Finding a chosen formation energy among crystals of space group C2

The aim is to find, among 13 crystals of space group C2, a crystal whose formation energy is -1.23 eV/atom, to within 0.09 eV/atom. Candidates are calculated one after the other using PBEsol in the unnamed code.

The mean nearest-neighbour distance of each candidate comes from earlier calculations and is collected in the following table.

```
candidate    mean nearest-neighbour distance (Å)
FePdSn3Pb                                  2.802
Nb2Ag2N3F3                                 2.031
Al2In2S5O                                  2.249
Ta3WSi8                                    2.542
AlGaP2Se8                                  2.260
ScInSi2O7                                  1.718
Si9Pb                                      2.506
Na8TiSn3O12                                2.137
ScPSe2S2                                   2.176
Mg2Cd3Sn3O8                                2.065
Ga3AsP2O12                                 1.632
AlGaP2O8                                   1.578
Si2Ge3SnN8                                 1.782
```

For crystals of space group C2, earlier results point to a simple pattern: the mean nearest-neighbour distance and the formation energy tend to rise together. A larger mean nearest-neighbour distance mostly means a higher formation energy, and the choice follows from that.

The first candidate is ScPSe2S2, and its formation energy comes out as -0.77 eV/atom. To bring the value down, a crystal with a smaller mean nearest-neighbour distance is needed. Nb2Ag2N3F3, with a mean nearest-neighbour distance of 2.031 Å, gives -1.22 eV/atom. So this is the crystal in question, and the search stops after two runs.